Search across 15 crystals that contain magnesium. Target band gap: 1.96 eV ± 0.20 eV. Each candidate is run with LDA (VWN) in FLEUR. Geometry came from a prior PBE relaxation.

Candidates with their known mean atomic mass:

```json
[
  {"candidate": "CaMgO2", "structure": "P4/mmm", "mean atomic mass (u)": 24},
  {"candidate": "Li2LuMg", "structure": "Heusler", "mean atomic mass (u)": 53},
  {"candidate": "MgCuPCl", "structure": "Pmm2", "mean atomic mass (u)": 39},
  {"candidate": "MgZn3O4", "structure": "Amm2", "mean atomic mass (u)": 36},
  {"candidate": "Mg2Zn3O5", "structure": "R-3m", "mean atomic mass (u)": 32},
  {"candidate": "MgPt6PbO8", "structure": "Pm-3", "mean atomic mass (u)": 96},
  {"candidate": "Mg3PbF8", "structure": "Pm-3m", "mean atomic mass (u)": 36},
  {"candidate": "Mg2SiGeO6", "structure": "R3", "mean atomic mass (u)": 25},
  {"candidate": "La2MgCu2", "structure": "P4/mbm", "mean atomic mass (u)": 86},
  {"candidate": "MgZnO2", "structure": "Cmmm", "mean atomic mass (u)": 30},
  {"candidate": "MgVPCl", "structure": "P4/mmm", "mean atomic mass (u)": 35},
  {"candidate": "Mg2Ni", "structure": "I4/mcm", "mean atomic mass (u)": 36},
  {"candidate": "MgZnO2", "structure": "P3m1", "mean atomic mass (u)": 30},
  {"candidate": "LuMgZn2", "structure": "Heusler", "mean atomic mass (u)": 83},
  {"candidate": "Mg2ZnO3", "structure": "P-3m1", "mean atomic mass (u)": 27}
]
```

Earlier results for crystals that contain magnesium show that a higher mean atomic mass mostly comes with a smaller band gap. This guides the choice of candidate. Starting point Mg2Ni, result 0.00 eV. Result too low. Next candidate CaMgO2, mean atomic mass 24 u, lower than before. Result 3.01 eV. Straight-line estimate for mean atomic mass: 28 u. Of the remaining crystals, Mg2ZnO3 (27 u) comes closest. Result 2.86 eV. The result is above target, so MgVPCl, with a higher mean atomic mass of 35 u, is next. It gives 0.00 eV. The result is below target, so MgZnO2 (Cmmm), with a lower mean atomic mass of 30 u, is next. It gives 1.91 eV. This crystal is the one the search was looking for.